Among 13 crystals of space group P4/mmm, the one sought has a bulk modulus of 58 GPa, allowing 9 GPa. Its bulk modulus is obtained candidate by candidate with PBEsol in VASP 6.6.1.

Earlier calculations give the mean nearest-neighbour distance of each candidate, as listed below.

```
candidate  mean nearest-neighbour distance (Å)
Ti3Zn2W                                  2.697
FeNiSi4                                  2.304
BaZrSeO2                                 2.418
SrCaPCl                                  2.851
BaCaHf2O6                                2.222
TaVW2                                    2.717
BaCa2PbO                                 2.718
Ca6GeSnO2                                2.557
LiAg                                     2.691
Co2NiSi3                                 2.388
YTiN2                                    2.265
Co5Pd                                    2.442
ZrTaC2                                   2.265
```

Among crystals of space group P4/mmm, a larger mean nearest-neighbour distance has mostly gone with a lower bulk modulus in earlier results, and the search uses this to choose.

The first candidate is Co2NiSi3, with a bulk modulus of 223 GPa. Too high a value calls for a larger mean nearest-neighbour distance. The candidate SrCaPCl, with 2.851 Å, is calculated next and gives 44 GPa. Since the result falls short of the target, BaCa2PbO follows, its mean nearest-neighbour distance being smaller at 2.718 Å. The result is 48 GPa. Linear estimate: a mean nearest-neighbour distance near 2.385 Å. The closest remaining candidate is BaZrSeO2, at 2.418 Å, with a result of 108 GPa. Joining the two latest results by a straight line points to a mean nearest-neighbour distance of roughly 2.668 Å. LiAg, with 2.691 Å, is nearest among those left and yields 50 GPa. This crystal matches the target of 58 GPa and is the one that was looked for. The search ends after five runs.